This record follows a search for the biaxial strain in the (11-20) plane that brings the mean nearest-neighbour distance of ZnCd5Te6 (P3m1) to 2.7416 Å, within 0.0009 Å. All runs used LDA in VASP. Keep in mind that runs exist for 0, +0.75, +1.5 and +2.25 % only.

We start at 0 %, which gives 2.7357 Å.

At this point the result is too low. It is known that stretching a crystal usually moves its atoms apart. The search therefore continues with +1.5 %, and the value becomes 2.7474 Å.

From a linear estimate based on the last two runs, the target should lie at about +0.76 %. Running at +0.75 %, the closest available setting, gives 2.7413 Å.

The result lies within the tolerance, and no further runs are needed.